We looked for the strain along [110] under uniaxial stress at which ZnTe (zinc blende) has a density of 5.662 g/cm³, to within 0.007 g/cm³, using r2SCAN in VASP 6.6.1. The possible settings were -2.4, -1.2, 0, +1.2 and +2.4 %, and runs were restricted to these.

The search began at 0 %. The result was 5.613 g/cm³. Because stretching a crystal usually lowers its density and the last result was too low, the next setting followed directly: −2.4 %. Its run gave 5.678 g/cm³. Since the target fell between the values at −2.4 % and 0 %, we tried −1.2 %, which lies between them, and got 5.645 g/cm³. Neither −2.4 % nor −1.2 % gave a result within the tolerance, although 5.662 g/cm³ lay between their results and no setting exists between them. The nearer one was −2.4 %, at 5.678 g/cm³. Interpolating linearly gave roughly −1.8 % for the target.